Using LDA in CP2K 2026.2, I searched for the biaxial strain in the (110) plane at which Ni2AgSn (Heusler) has a Fermi velocity of 5.91 ×10⁵ m/s, within 0.02 ×10⁵ m/s. Before the calculations, the crystal structures had been relaxed with PBEsol. My runs can be set up at 0, +1.2, +2.4 and +3.6 % and nowhere else.

I started at 0 %, which gives 6.27 ×10⁵ m/s. The first run was at an extreme setting and gave a value that was too high. Only settings on one side of it remain, so I continued with +2.4 %, which gives 6.02 ×10⁵ m/s.

Drawing a straight line through the last two points puts the target at about +3.5 %. At +3.6 %, the closest available setting, the result is 5.91 ×10⁵ m/s. This is within the tolerance, so I ended the search here.